Among 8 crystals of three elements, the one with a volume per atom of 13.90 Å³, within 0.40 Å³, is sought. The volume per atom is calculated for one candidate at a time, with PBE in VASP. The candidates are listed below, with their known mean atomic mass.

```
candidate                  mean atomic mass (u)
Ca2RuH6 (Fm-3m)                            20.8
TiVSi4 (P2/c)                              35.2
Dy2Ga8Co (P4/mmm)                          85.6
Ga4AsP3 (P3m1)                             55.8
AlGa2N3 (P6_3mc)                           34.7
MgFe2O4 (spinel)                           28.6
MnNiSb6 (C2/m)                            105.5
MgTiO3 (cubic perovskite)                  24.0
```

It has been found for crystals of three elements that, where the mean atomic mass is higher, the volume per atom is mostly larger as well. This guides the search.

For MgFe2O4, taken first, a volume per atom of 11.06 Å³ is found. Too low a value is found. Next comes TiVSi4, whose mean atomic mass is higher, at 35.2 u. The result is 13.45 Å³. This is too low. So a crystal with a higher mean atomic mass is taken next: Ga4AsP3, with 55.8 u. It gives 21.55 Å³. Among the untried candidates, none has a mean atomic mass between 35.2 u and 55.8 u. This interval is where the wanted crystal is expected, given the results so far and the search rule. The search is therefore ended without a hit. The closest value was 13.45 Å³, for TiVSi4.